This search uses PBEsol in GPAW 26.7.0 to calculate the mean nearest-neighbour distance of 13 crystals that contain bismuth, one at a time, until one comes to 2.089 Å within 0.030 Å. For every candidate, the mean atomic mass is known in advance, as the table shows.

| candidate | mean atomic mass (u) |
|---|---|
| Sc3BiO6 (R3) | 43.98 |
| LaAl2BiO6 (Imm2) | 49.78 |
| K2HgBiF6 (Fm-3m) | 60.18 |
| TaPb2BiO6 (P4/mmm) | 90.03 |
| Pt8Bi2Te (P4/mmm) | 191.47 |
| AgBiTe2 (P4/mmm) | 143.01 |
| BiPO4 (P2_1/c) | 50.66 |
| TiBi (rock salt) | 128.42 |
| AlBBiAs (R3m) | 80.42 |
| RuBiO3 (R3c) | 71.61 |
| Sr3BiN (Pm-3m) | 97.17 |
| Sc2InBiN4 (P4/mmm) | 58.72 |
| AuPdBi4Sb4 (C222) | 162.63 |

Earlier results for crystals that contain bismuth show that those with a higher mean atomic mass mostly have a larger mean nearest-neighbour distance, which helps guide the choice.

We start with Sc2InBiN4. Its mean nearest-neighbour distance comes out at 2.338 Å. The result is above the target. Moving to a lower mean atomic mass, we try Sc3BiO6 (43.98 u), which gives 2.091 Å. That is a match, which ends the search after two runs.